Calculations with PBEsol in VASP 6.6.1 determine which strain along [100] under uniaxial stress brings the volume per atom of SiO2 (rutile) to 7.922 Å³, within 0.010 Å³. Runs are possible only at the following settings: -3, -1.5, 0, +1.5 and +3 %.

Run 1 is made at 0 %. Result: 7.867 Å³. +1.5 % is chosen next because the value so far is too low and stretching a crystal usually gives it more volume. It gives 7.919 Å³. The value is within the tolerance. The search ends.